The question is this. At which strain along [0001] under uniaxial stress does the volume per atom of ZrTa3AlC5 (R3m) reach 11.210 Å³, within 0.008 Å³? We answer it with calculations using MACE-MPA-0 in MACE. Runs can only be made at -2.25, -1.5, -0.75 and 0 %.

Our first run is at 0 %. It yields 11.309 Å³.

Here the result is too high. Since stretching a crystal usually gives it more volume, we can tell where to look rather than guess. The next run uses -0.75 %, and it yields 11.267 Å³.

Drawing a straight line through the last two results, we expect the target near -1.77 %. We run at -1.5 %, the closest setting available, and obtain 11.226 Å³.

That step brought us closer but did not reach the target. We go on to -2.25 % and obtain 11.186 Å³.

No available setting meets the target. Between the neighbours -2.25 % and -1.5 % the result crosses 11.210 Å³, but both miss it by more than the tolerance. The nearer one is -1.5 %, which gives 11.226 Å³. Drawing a straight line between them, we would expect the target at about -1.80 %.